This section finds the biaxial strain in the (001) plane that gives LuN (rock salt) a density of 11.83 g/cm³, within 0.02 g/cm³. All runs used PET-OMat-S as implemented in UPET 0.3.1. Only -0.8, 0, +0.8 and +1.6 % are available as settings for the runs.

A first calculation at 0 % yields 11.68 g/cm³.

The current result is too low. Because stretching a crystal usually lowers its density, the search moved to -0.8 %, which gave 11.84 g/cm³. The target was 11.83 g/cm³, and this result is within the tolerance. The search ended after two runs.